**Searching crystals of space group Fm-3m for a target net spin moment per atom**

We searched 11 crystals of space group Fm-3m for a net spin moment per atom of 0.274 μB (tolerance 0.020 μB), calculating one candidate after another with PBE in GPAW. The crystal structures had been relaxed beforehand with PBEsol.

The density of states near the Fermi level of each candidate is already known from earlier calculations:

```
candidate  DOS within 0.2 eV of the Fermi level (states/eV per atom)
Sr2CuSbO6                                                      0.324
MnFePd6                                                        0.765
K2MoCl6                                                        0.564
Ba2CaOsO6                                                      0.483
Sr2CdOsO6                                                      0.396
Sr2CuWO6                                                       0.191
SrRu2PbO6                                                      0.465
Ni3Pd                                                          1.512
HfRuSn2O6                                                      0.292
K3CoF6                                                         0.756
TaRuSn2O6                                                      0.372
```

For crystals of space group Fm-3m, earlier results show that a higher density of states near the Fermi level mostly goes with a larger net spin moment per atom. The choice of candidate follows this. The search starts with Sr2CuSbO6, giving 0.000 μB. The value is too low, so the next candidate, K2MoCl6, has a higher density of states near the Fermi level (0.564 states/eV per atom). It yields 0.222 μB. From the last two runs, a linear estimate points to a density of states near the Fermi level of about 0.620 states/eV per atom. K3CoF6, with 0.756 states/eV per atom, is closest among the rest and yields 0.399 μB. The search ends without a match. Judging by the results so far and the rule that guided the search, the crystal sought should have a density of states near the Fermi level between 0.564 states/eV per atom and 0.756 states/eV per atom, but none of the untried candidates falls within that range. The closest result was that of K2MoCl6, at 0.222 μB.